Which biaxial strain in the (0001) plane gives Tl2SnAs2S6 (P-3) an in-plane stress of -2.63 GPa, within 0.30 GPa? We find out by calculation with r2SCAN in GPAW. Runs are available only at -2.4, -1.2, +1.2 and +2.4 %.

At +1.2 %, the first run yields 1.32 GPa. At this point the value is too high. A known fact helps here: more stretching needs more tensile stress. It points the search toward -1.2 %. The value for -1.2 % is -1.38 GPa. A straight line through the last two runs reaches the target at about -2.3 %. The nearest available setting is -2.4 %. It gives -2.70 GPa. This falls within the tolerance. No further runs are needed.

Here is the full list of runs, in the order in which they were made.

| strain (%) | in-plane stress (GPa) |
|---|---|
| 1.2 | 1.32 |
| -1.2 | -1.38 |
| -2.4 | -2.70 |